Step by step: choosing the biaxial strain in the (0001) plane for a wanted mean nearest-neighbour distance in Hf2Se3S (P3m1)

Our goal was a mean nearest-neighbour distance of 2.6040 Å, within 0.0010 Å, for Hf2Se3S (P3m1). The question was which biaxial strain in the (0001) plane gave this, and we found out by calculation with r2SCAN+D3(BJ) in VASP 6.6.1. We could only run calculations at -3, -2, -1 and 0 %, so we limited the search to these settings.

At 0 %, the first calculation gave 2.6197 Å. At this point the value was too high. We knew that stretching a crystal usually moves its atoms apart, so we chose -1 % as the next setting, on the side that this pointed to. It gave 2.6116 Å.

From the last two points, a straight line gave about -1.9 % for the target. The nearest available setting was -2 %. It gave 2.6037 Å. This was close enough. The setting -2 % gave 2.6037 Å, and the search was finished after three runs.